Using MACE-MPA-0 in MACE 0.3.16, we calculate the formation energy of one candidate after another from 11 crystals that contain titanium until one comes within 0.0700 eV/atom of -0.9803 eV/atom.

For each candidate, the volume per atom is already known from previous calculations. These values are collected below.

| candidate | structure | volume per atom (Å³) |
|---|---|---|
| Hf2Ti3NbC6 | C2/m | 11.2 |
| Ti4GeC3 | P-43m | 15.2 |
| TiTaCuRu | F-43m | 15.2 |
| ZrHfTi2S8 | P422 | 19.7 |
| Ti2Mo2CN3 | P3m1 | 10.1 |
| TiW | P4/mmm | 16.2 |
| Zr2TiTaO8 | C2/m | 12.4 |
| TiTa5N3 | Cm | 13.3 |
| Ti4NiCu5 | P4/mmm | 14.0 |
| TiGe3O8 | P-43m | 9.3 |
| Ti2NbVSi8 | C222 | 13.9 |

Within crystals that contain titanium, earlier calculations suggest that a larger volume per atom usually comes with a higher formation energy. That tendency guides which candidate is tried next.

We start with Ti4GeC3. Its formation energy is 0.0566 eV/atom.

As the result lies above the target, the next choice is Zr2TiTaO8, with a smaller volume per atom of 12.4 Å³. It gives -3.2471 eV/atom.

From the last two results, a straight line suggests a volume per atom of about 14.3 Å³. The remaining candidate closest to this is Ti4NiCu5 (14.0 Å³), giving -0.0426 eV/atom.

Assuming a straight line through the last two results gives an estimated volume per atom of 13.5 Å³. Of the candidates still open, TiTa5N3, with 13.3 Å³, is closest. It gives -0.9902 eV/atom.

That matches the target, -0.9803 eV/atom, and the search ends here.